Which of 9 crystals of the CsCl type reaches a volume per atom of 25.22 Å³, within 0.40 Å³? To answer this, I computed the volume per atom of one candidate at a time with revPBE in VASP 6.6.1.

I list below the mean atomic mass of each candidate, which is known in advance.

```
candidate  mean atomic mass (u)
NaCl                         29
YHg                         145
InPd                        111
TiAl                         37
PbS                         120
PbSe                        143
HoSe                        122
AgCl                         72
SnTe                        123
```

Earlier results for crystals of the CsCl type show that those with a higher mean atomic mass mostly have a larger volume per atom. I used this trend to guide the choice of candidates. I began with InPd and found a volume per atom of 18.43 Å³. Since the result is below the target, the next candidate was PbSe, with a higher mean atomic mass of 143 u. This gave 27.81 Å³. This is too high, so I turned to a crystal with a lower mean atomic mass: PbS, whose mean atomic mass is 120 u. It gave 25.06 Å³. With this result inside the tolerance, I identified this crystal as the one sought.